## A search among crystals that contain gallium for a prescribed bulk modulus

Which of 13 crystals that contain gallium has a bulk modulus of 57 GPa (tolerance 5 GPa)? Candidates are evaluated sequentially with MACE-MPA-0 in MACE. From earlier calculations, the candidates have the following formation energies:

| candidate | formation energy (eV/atom) |
|---|---|
| Al3Ga4InAs8 (R3m) | -0.38 |
| GaInAsN (Pc) | -0.03 |
| Ga2In4SbAs2P3 (Cm) | -0.23 |
| Ba2GaSbO6 (P4/mmm) | -2.28 |
| MgGa4CdO8 (R3m) | -2.00 |
| Sc2AlGaO6 (P-6m2) | -3.13 |
| Ga3B3AsN5 (Cm) | -0.32 |
| Al3GaInN5 (R3m) | -0.91 |
| Ga5P4N (R3m) | -0.32 |
| AlGaPN (Cm) | -0.59 |
| Ga2In4As5P (Cm) | -0.27 |
| Ga2W (P6_3/mmc) | 0.52 |
| ScAlGa2In4O12 (P1) | -2.13 |

Candidates are ordered using a trend found earlier for crystals that contain gallium, in which a higher formation energy mostly goes with a lower bulk modulus.

For Sc2AlGaO6, the first candidate, the calculated bulk modulus is 176 GPa. This is above the target, so the next candidate has a higher formation energy: Ga2In4SbAs2P3, with a formation energy of -0.23 eV/atom. It gives 57 GPa. As this result lies within tolerance of the target value, this crystal is the one sought.